## A search among crystals of space group R-3m that contain boron for a given Young's modulus

The study searches 12 crystals of space group R-3m that contain boron for one with a Young's modulus of 428.22 GPa, within 10.00 GPa. We compute the Young's modulus for one candidate after another, using PET-OMAD-S in UPET.

Earlier calculations give the volume per atom of each candidate, as the table lists.

| candidate | volume per atom (Å³) |
|---|---|
| B6Bi | 10.577 |
| ZrTi2B6 | 9.032 |
| HfV2B6 | 8.423 |
| Ti2AlB6 | 8.398 |
| TaWB2 | 11.373 |
| Y2HfB6 | 11.057 |
| TiMo2B6 | 8.541 |
| Sr2BIN2 | 22.658 |
| Mg2HfB6 | 9.593 |
| ZrTa2B6 | 9.319 |
| Si2B13 | 9.001 |
| Hf2TiB6 | 9.335 |

Earlier work on crystals of space group R-3m that contain boron shows the Young's modulus mostly falling as the volume per atom rises, so candidates with a larger volume per atom are expected to have a lower Young's modulus.

We begin with Mg2HfB6, which gives 364.70 GPa. The value falls short, so we move to Ti2AlB6, with a smaller volume per atom of 8.398 Å³. It returns 472.82 GPa. From a linear estimate, the target lies at a volume per atom of about 8.891 Å³. Among the candidates left, Si2B13 is closest with 9.001 Å³, giving 224.25 GPa. Too low. The next candidate, HfV2B6, has a smaller volume per atom (8.423 Å³) and yields 512.29 GPa. Too high. The next candidate, TiMo2B6, has a larger volume per atom (8.541 Å³) and yields 426.18 GPa. This crystal is the one the search looks for, so it ends here.